## Finding the pressure that gives ZnAlGaS4 (I-4) a chosen lattice parameter c

The task is to find the pressure at which the lattice parameter c of ZnAlGaS4 (I-4) reaches 10.50 Å, within 0.01 Å. We answer this with CHGNet 0.3.0 calculations in the chgnet package. Calculations are available only at the following settings: 0, 0.5, 1 and 2 GPa.

A first run at 0 GPa yields 10.58 Å. The next run uses 0.5 GPa. It was chosen because the value so far is too high and because pressure usually shortens the lattice parameters. The result is 10.50 Å. With that, the target is reached within the tolerance and the workflow stops.